To establish the share of Pb replaced by Si at which the volume per atom of PbO2 (rutile) equaled 14.2 Å³ to within 0.3 Å³, a series of r2SCAN calculations was run in VASP. Only the settings 0, 25, 50, 75 and 100 % were available for the calculations.

At 25 %, the initial run resulted in 12.4 Å³. The value so far was too low, so a second calculation was performed at 75 % to determine the direction. This gave 9.3 Å³. The previous step moved away from the target. A run on the opposite side, at 0 %, yielded 14.2 Å³. This met the target of 14.2 Å³ within the tolerance, completing the search after three runs.